Which of 10 point defects in crystals that contain zinc has a maximum gap near the Fermi level of 1.9 eV, within 0.1 eV? We calculate the maximum gap near the Fermi level one candidate at a time with PBEsol in SIESTA. From earlier calculations we already know the distance to the site's neighbours of every candidate. The table collects these values.

```
candidate,crystal structure,defect,mean distance to neighbours (Å)
Mg3ZnF8,C2/m,8.33% Na,2.1982
Sc2ZnSnO6,R3,16.7% N,2.1984
ZnCdTe2,R3m,14.3% Mn,2.7156
Zn2SeS,P-4m2,"25% Al, +0.5% biaxial strain in the (001) plane",2.4082
MgZnO2,P3m1,"Ga-doped, cell of 36 atoms",1.9153
ZnCd2Te3,P3m1,"Ga-doped, cell of 24 atoms",2.7735
ZnS,P6_3mc,"W-doped, cell of 32 atoms",2.3075
Zn4Te2SeS,P3m1,"Cd-doped, cell of 32 atoms",2.6497
Mg3Zn4Se4S3,Imm2,25% P,2.3788
ZnHgS2,Cm,16.7% Al,2.3033
```

We let earlier results guide the choice: for point defects in crystals that contain zinc, the maximum gap near the Fermi level is mostly smaller where the distance to the site's neighbours is larger.

1. Zn2SeS with 25% Al comes first. Its maximum gap near the Fermi level is 1.6 eV.
2. Too low, so we turn to a smaller distance to the site's neighbours and pick Mg3Zn4Se4S3 with 25% P (2.3788 Å). The result is 1.6 eV.
3. The result falls short of the target. Next comes W-doped ZnS, whose distance to the site's neighbours is smaller at 2.3075 Å, and it yields 1.9 eV.

That matches the target 1.9 eV within the tolerance, and the search stops at this crystal after three runs.